Among 12 crystals of space group R3m, which one reaches a maximum zone-centre phonon frequency without LO shift of 202.3 cm⁻¹ within 20.0 cm⁻¹? The maximum zone-centre phonon frequency without LO shift is calculated for a single candidate at a time, using PET-OMat-S in UPET. The table below gives the volume per atom for each candidate, as obtained in earlier calculations.

| candidate | volume per atom (Å³) |
|---|---|
| CoSnSb2 | 28.8 |
| Li3GaIn | 17.2 |
| Al4InP4N | 19.7 |
| Mg4Hg4Se3S5 | 26.4 |
| AlIn6Sb4P3 | 31.2 |
| GaIn2AuSb4 | 33.1 |
| Zn5Te4S | 27.6 |
| MgIrSb2 | 29.7 |
| MnCo3Ni | 10.8 |
| Mn2NiAgSb2 | 19.8 |
| Al4GaN5 | 10.9 |
| V2MnCoAs2 | 14.1 |

For crystals of space group R3m, earlier results suggest that the maximum zone-centre phonon frequency without LO shift is mostly lower where the volume per atom is larger. We let this guide the search.

Our first choice is Mg4Hg4Se3S5. Its maximum zone-centre phonon frequency without LO shift is 354.8 cm⁻¹. The result is above the target, so we pick a crystal with a larger volume per atom. GaIn2AuSb4, at 33.1 Å³, gives 194.4 cm⁻¹. The result for GaIn2AuSb4, 194.4 cm⁻¹, is close enough to 202.3 cm⁻¹. It took two runs.